The density of WSi2 (I4/mmm) should come to 10.235 g/cm³, within 0.030 g/cm³. I searched for the biaxial strain in the (001) plane that does this, using WC in SIESTA. The calculations can only be done at -3.6, -2.4, -1.2 and 0 %, so those are the values to pick from.

First I tried 0 %. The result was 9.852 g/cm³. The value is too low. From physics, stretching a crystal usually lowers its density. So the next run uses −2.4 %. The result is 10.244 g/cm³. This lies within the tolerance of the target. The search took two runs. Interpolating between runs, exactly 10.235 g/cm³ would be reached at about −2.34 %.